## Computational search for a given band gap in crystals that contain gallium

The search concerns which of 13 crystals that contain gallium has a band gap of 1.100 eV to within 0.060 eV. Candidates are evaluated one by one using LDA in VASP. The crystal structures had been relaxed beforehand with r2SCAN.

The table below lists the previously known mean atomic mass of each candidate.

```
candidate    structure  mean atomic mass (u)
GaIn2As3          P3m1                 87.35
GaInAu2O4         C2/m                 80.31
Al2Ga3As5         Imm2                 63.77
Ga5B2N7            R3m                 33.45
La2Ga8Co        P4/mmm                 81.32
GaAl3As4           R3m                 56.29
Ga2SbAs           P3m1                 84.03
AlGa3SbAs3        Amm2                 72.83
Ga3InN4         P6_3mc                 47.50
GaBPN           Pmc2_1                 31.38
Al3Ga2InSb6       P3m1                 88.81
Al2Ga3InP6          C2                 46.98
Al4GaInAs6        C222                 61.83
```

Among crystals that contain gallium, a smaller band gap has mostly been found together with a higher mean atomic mass in earlier work. The selection is guided accordingly.

1. Calculation of the first candidate, Ga5B2N7, gives 2.505 eV.
2. A higher mean atomic mass is sought next because the value is too high, and AlGa3SbAs3, with a mean atomic mass of 72.83 u, gives 0.000 eV.
3. Taking a straight line through the preceding two results, a mean atomic mass near 55.54 u is predicted. Among the remaining crystals, GaAl3As4 (56.29 u) is nearest and yields 1.081 eV.

With this value, the target of 1.100 eV is reached, and this crystal was taken as the answer after three runs.